## The effective hole mass across crystals of four elements and how to hit a target

The aim here is to find, among 9 crystals of four elements, one with an effective hole mass of 0.743 mₑ to within 0.020 mₑ. Each candidate is calculated in turn using PBEsol in Quantum ESPRESSO. We used crystal structures relaxed earlier with PBE.

Earlier calculations give the band gap of each candidate, as listed below.

```
candidate   structure  band gap (eV)
CaSc2HfO6          R3           4.44
MgCd3Se2S2       P3m1           0.85
Sc2AlInN4        P3m1           1.61
CsRbLi4I6        C2/m           3.47
SrTi2SnO6        P4mm           1.18
MgHfAl2O6         R32           3.77
ZnPbTeSe         P3m1           0.58
SrMgZnN2         P2/c           1.01
MgZnCdSe3        P3m1           0.83
```

Earlier results for crystals of four elements show that those with a larger band gap mostly have a larger effective hole mass, which helps guide the choice here.

The first candidate is MgCd3Se2S2, with an effective hole mass of 0.327 mₑ.

Too low, so a larger band gap is called for. The next choice is Sc2AlInN4, at 1.61 eV, and it yields 0.598 mₑ.

That is too low, so we turn to a crystal with a larger band gap: CsRbLi4I6, whose band gap is 3.47 eV. It gives 0.741 mₑ.

This is the crystal we were looking for, so the search stops here.